Exercise: at which strain along [0001] under uniaxial stress does the density of Al3Pt2 (P-3m1) reach 9.957 g/cm³, within 0.010 g/cm³? Calculations with LDA in SIESTA 5.4.2 answer this. The available settings are limited to -2.4, -1.2, 0, +1.2 and +2.4 %.

At 0 %, the first run gives 10.014 g/cm³. Because stretching a crystal usually lowers its density, a result that is too high calls for +1.2 % next. It gives 9.958 g/cm³. This lies within the tolerance, so the search ends after two runs.